The candidates are 12 crystals that contain oxygen. The goal is an elastic constant C44 of 22 GPa, within 4 GPa. Each candidate is calculated separately with AM05 in SIESTA. Each candidate has a formation energy from earlier calculations. These values are collected in the following table.

| candidate | structure | formation energy (eV/atom) |
|---|---|---|
| Sc2SeO2 | I4/mmm | -2.9998 |
| Rb3K3Ag2O2 | P-4m2 | -0.5590 |
| Bi2SeO2 | I4/mmm | -0.9810 |
| Ba2ZrSnO6 | P4/mmm | -2.8508 |
| CsLiMoO4 | F-43m | -2.2851 |
| Cu3AgO2 | R-3m | -0.2586 |
| AgAu3O2 | R-3m | 0.1066 |
| Li2TaSbO6 | R-3 | -2.1100 |
| CsLiCrO4 | F-43m | -2.2152 |
| TiSiO4 | I-4m2 | -2.8182 |
| Ba2TaAlO6 | Fm-3m | -3.1134 |
| Ga2CdO4 | I-4 | -1.5680 |

Among crystals that contain oxygen, a higher formation energy mostly goes with a lower elastic constant C44. The search uses this to choose the next candidate.

The search starts with Li2TaSbO6. The result is 115 GPa. This result is too high. The next candidate therefore has a higher formation energy. It is Cu3AgO2, with a formation energy of -0.2586 eV/atom. Its result is 3 GPa. A linear estimate from the last two results points to a formation energy of about -0.5727 eV/atom. The closest remaining candidate is Rb3K3Ag2O2, with -0.5590 eV/atom. Its result is 10 GPa. A straight line through the last two results puts the target at a formation energy of about -1.0740 eV/atom. Among the remaining candidates, Bi2SeO2 comes nearest, at -0.9810 eV/atom. It gives 21 GPa. The target of 22 GPa is met by this crystal. The search stops after four runs.